This entry records a search for the pressure at which Re7Mo3 (P3m1) attains a lattice parameter c of 22.8744 Å to within 0.0200 Å, using SevenNet-l3i5 in SevenNet 0.13.0. For this question the available runs cover 0, 2.5, 5, 7.5 and 10 GPa only.

At 0 GPa, the starting point, the calculation yields 23.1765 Å. So far the result is too high. It is known that pressure usually shortens the lattice parameters, so 2.5 GPa is the natural next step, and it gives 23.0758 Å.

By a linear estimate from the last two runs, the target should lie near 7.5 GPa. Using the closest available setting, 7.5 GPa, gives 22.8868 Å. This result lies within the tolerance, and the search ends.